Among crystals of space group Immm that contain nitrogen: a crystal with a specified density of states near the Fermi level

One candidate at a time, the density of states near the Fermi level of 17 crystals of space group Immm that contain nitrogen is calculated with PBEsol in SIESTA until one comes to 0.45 states/eV per atom within 0.01 states/eV per atom. Known values of mean atomic mass for all candidates are as follows.

| candidate | mean atomic mass (u) |
|---|---|
| Zr2NbCN2 | 52.56 |
| Zr2VCN2 | 45.57 |
| Zr2HfN3 | 67.16 |
| InBi2N3 | 95.80 |
| Zr2TiN3 | 45.39 |
| Ti4VCN4 | 31.04 |
| HfTi2CN2 | 52.37 |
| Zr2Hf2TiN5 | 65.73 |
| Ti2CrN3 | 31.63 |
| TaNb2N3 | 68.13 |
| Zr2HfCN2 | 66.83 |
| Hf2TiN3 | 74.48 |
| Cr3CN2 | 32.67 |
| Zr4CrN5 | 48.69 |
| Zr2Ti2CrN5 | 40.02 |
| ZrHf4N5 | 87.52 |
| Zr2HfNb2N5 | 61.68 |

Earlier results suggest that, within crystals of space group Immm that contain nitrogen, the density of states near the Fermi level is mostly lower where the mean atomic mass is higher. This informs the next choice.

Starting with Cr3CN2, the calculated density of states near the Fermi level is 0.77 states/eV per atom. Above target. Next is TaNb2N3, whose mean atomic mass is higher, at 68.13 u. It returns 0.45 states/eV per atom. This crystal is the one sought, and the search ends.